The aim was to find the biaxial strain in the (001) plane at which the volume per atom of MgSn2O3 (P4/nmm) reached 17.480 Å³, within 0.020 Å³. This was determined by calculations with rev-vdW-DF2 in VASP. Runs were possible only at the following settings: -2.25, -1.5, -0.75 and 0 %.

A first calculation was carried out at -2.25 % and gave 17.204 Å³. The current value was too low, and because stretching a crystal usually gives it more volume, the search turned to the side this implied. At -0.75 % the result was 17.483 Å³.

The value was within the tolerance, so the search concluded after two runs. From interpolation between the results, the value of 17.480 Å³ itself would be obtained at roughly -0.766 %.